## Tuning the volume per atom of TaW3SeS7 (P3m1) through the biaxial strain in the (0001) plane

The task is to find the biaxial strain in the (0001) plane at which TaW3SeS7 (P3m1) has a volume per atom of 19.682 Å³, to within 0.090 Å³, using calculations with rev-vdW-DF2 in CP2K 2026.2. You are limited to the settings -3, -1.5, 0, +1.5 and +3 %, and no runs can be made at values in between.

We begin with a run at 0 %, which gives 18.753 Å³. Since the value is too low and stretching a crystal usually gives it more volume, there is no need to test settings on the other side. The next run, at +1.5 %, produces 19.212 Å³. Fitting a straight line through the last two runs, we expect the target at about +3.0 %, so the next run is at +3 %, the nearest possible setting. It gives 19.673 Å³. This lies within the tolerance of the target, so the search ends here.